This search asks which of 13 crystals that contain gallium reaches a band gap of 1.46 eV, within 0.10 eV. The band gap is computed for a single candidate at each step, with revPBE+D3(BJ) in GPAW. Before these calculations, all structures had been relaxed with PBEsol. Below, each candidate is listed with its mean atomic mass, which we already know.

<table>
<tr><th>candidate</th><th>structure</th><th>mean atomic mass (u)</th></tr>
<tr><td>Al5Ga2InN8</td><td>Cm</td><td>31.33</td></tr>
<tr><td>Al2Ga2AsPN2</td><td>Pm</td><td>40.91</td></tr>
<tr><td>Ga4AsPN2</td><td>Pm</td><td>51.60</td></tr>
<tr><td>GaAu4Sb</td><td>R3</td><td>163.23</td></tr>
<tr><td>Ga5InAs2P4</td><td>Cm</td><td>61.43</td></tr>
<tr><td>AlGaIn2N4</td><td>Cm</td><td>47.80</td></tr>
<tr><td>Al4GaP5</td><td>Imm2</td><td>33.25</td></tr>
<tr><td>NaGaGe2O6</td><td>C2/c</td><td>33.40</td></tr>
<tr><td>Ga2In2AsP3</td><td>Pmm2</td><td>67.12</td></tr>
<tr><td>AlGa5As2P4</td><td>Cm</td><td>54.11</td></tr>
<tr><td>Ga2InSb2As</td><td>P3m1</td><td>95.45</td></tr>
<tr><td>GaAl3N4</td><td>Pm</td><td>25.84</td></tr>
<tr><td>Ga3As2P</td><td>Imm2</td><td>65.00</td></tr>
</table>

Among crystals that contain gallium, a higher mean atomic mass has mostly gone with a smaller band gap in earlier results, which helps us decide what to try.

We start with Al5Ga2InN8, whose band gap comes out as 2.78 eV. Too high. We move to Ga3As2P, whose mean atomic mass is higher at 65.00 u, and get 1.06 eV. The last two results, joined by a straight line, call for a mean atomic mass of about 57.17 u. We take AlGa5As2P4, the nearest remaining match at 54.11 u, and get 1.51 eV. That meets the target of 1.46 eV, and this crystal is the one we were after.